Which biaxial strain in the (0001) plane gives ScIn3O6 (R3) the wanted density

The question is at which biaxial strain in the (0001) plane the density of ScIn3O6 (R3) reaches 6.417 g/cm³, within 0.010 g/cm³. I answered it with PBE calculations in VASP. Settings other than -3, -2, -1 and 0 % cannot be run.

Starting at -2 % gives 6.349 g/cm³.

The value so far is too low. Since stretching a crystal usually lowers its density, the next run was -3 %, which gave 6.414 g/cm³.

That is within the tolerance of the target, so the search ends here.